Target: a band gap of 2.175 eV, within 0.100 eV. Candidates: 10 crystals that contain tin. Method: SCAN in VASP 6.6.1, one candidate at a time. Structure relaxation was done with PBEsol prior to the calculations listed here. Each candidate's mean atomic mass is already known. It is listed below.

| candidate | mean atomic mass (u) |
|---|---|
| Zn2SiSnO6 (R3) | 37.35 |
| Ca2TiSnO6 (P4mm) | 34.27 |
| SnO2 (P6_222) | 50.24 |
| Sn4Sb3As (Pm-3m) | 114.38 |
| NiPdSn2 (Pmn2_1) | 100.63 |
| Sn2C (P3m1) | 83.14 |
| CaCu2SnSe4 (I-4) | 75.22 |
| SiSn3O8 (Immm) | 42.68 |
| Si2GeSnO8 (P-1) | 31.29 |
| NiAg4PdSn2 (P-4m2) | 104.25 |

For crystals that contain tin, earlier results link the two properties. Those with a higher mean atomic mass mostly have a smaller band gap. The next candidate is chosen on this basis. The first candidate is CaCu2SnSe4. Its band gap comes out as 0.223 eV. This falls short. The next candidate, Si2GeSnO8, has a lower mean atomic mass of 31.29 u. Its result is 3.128 eV. A linear estimate from the last two results gives a mean atomic mass of about 45.70 u. The closest remaining candidate is SiSn3O8, at 42.68 u. The result is 2.116 eV. This crystal meets the target of 2.175 eV. The search ends here.